Calculations with GFN1-xTB in tblite determine at which biaxial strain in the (11-20) plane the density of SiGe6Sn5 (P3m1) comes to 5.196 g/cm³ within 0.009 g/cm³. The available settings are limited to 0, +1, +2 and +3 %.

At 0 %, the first calculation yields 5.312 g/cm³.

The current value is too high. Since stretching a crystal usually lowers its density, the next run uses +1 % and gives 5.259 g/cm³.

A straight line through the last two runs reaches the target at about +2.2 %. The nearest available setting is +2 %, which gives 5.199 g/cm³.

The search therefore ends after three runs, since the result falls within the tolerance.

The table below lists all runs described above in the order in which we performed them.

| strain (%) | density (g/cm³) |
|---|---|
| 0 | 5.312 |
| 1 | 5.259 |
| 2 | 5.199 |